Calculations with rev-vdW-DF2 in VASP are used to find which of 11 crystals of four elements has a volume per atom of 25.6 Å³ to within 0.7 Å³, treating one candidate at a time. The candidates are listed below together with their mean atomic mass, which is known in advance.

| candidate | structure | mean atomic mass (u) |
|---|---|---|
| LuAl2BiO6 | P4/mmm | 53.4 |
| Si4Ge2SnC3 | Imm2 | 41.2 |
| NbSi5Ge3C3 | P3m1 | 40.6 |
| CuPbTeS | R3m | 107.6 |
| GaInAsI | P-6m2 | 96.6 |
| AlGa2BN4 | P3m1 | 29.2 |
| Hf2TaTe3S3 | Cm | 113.0 |
| InAuBrCl | Amm2 | 106.8 |
| Cd4TeSe2S | P4mm | 95.9 |
| Sb4As2TeSe3 | Cm | 100.1 |
| ZrHfSnSe6 | P3m1 | 95.8 |

Earlier results for crystals of four elements show that those with a higher mean atomic mass mostly have a larger volume per atom. This guides the choice of candidates. The first candidate is AlGa2BN4, with a calculated volume per atom of 9.3 Å³. Since the value falls short of the target, the next candidate should have a higher mean atomic mass. The calculation for ZrHfSnSe6, whose mean atomic mass is 95.8 u, gives 25.5 Å³. With this result inside the tolerance, the search identifies this crystal as the one sought.